# Selection among crystals of three elements by effective electron mass

Among 10 crystals of three elements, we seek a crystal whose effective electron mass equals 0.71 mₑ to within 0.02 mₑ. Candidates are calculated one after the other with PW91, using SIESTA. The crystal structures had previously been relaxed with PBE. For each candidate, the table below gives the minimum direct gap obtained in previous calculations.

| candidate | minimum direct gap (eV) |
|---|---|
| Si3Sn2C5 (Cm) | 1.682 |
| K3SbTe4 (R3c) | 0.361 |
| Ga6P5N (C222) | 0.773 |
| Tl3SbTe3 (R3m) | 0.687 |
| Sc5In3N8 (Pmm2) | 0.962 |
| Si2SnO6 (C222) | 3.163 |
| ZrTi3O8 (C222) | 2.217 |
| MgZnO2 (Cm) | 1.977 |
| In3BiO6 (R3) | 2.291 |
| LuGaO3 (I4/mcm) | 3.687 |

For crystals of three elements, previous calculations indicate that the effective electron mass is mostly larger where the minimum direct gap is larger. The candidates are selected on this basis.

The first calculation, for Si3Sn2C5, yields an effective electron mass of 0.30 mₑ. Too low a result calls for a larger minimum direct gap. The candidate Si2SnO6, at 3.163 eV, gives 0.71 mₑ. With this result the search among the crystals is complete, after two runs.